**Nb2MoO8 (Cmm2): biaxial strain in the (001) plane required for a given minimum direct gap**

The biaxial strain in the (001) plane is sought at which Nb2MoO8 (Cmm2) has a minimum direct gap of 1.51 eV (tolerance 0.01 eV). Runs are done with PBEsol in VASP 6.6.1. Runs can only be made at the following settings: 0, +1, +2 and +3 %.

Starting at 0 %, the result is 1.71 eV. Setting +2 % was chosen next. The first run, at the end of the available range, had given a value above the target, which leaves only settings on one side. The run with +2 % gives 1.57 eV. The last two runs, joined by a straight line, point to roughly +2.9 %. Run at +3 %: 1.50 eV. That meets the target of 1.51 eV within the set tolerance, so no further runs are needed.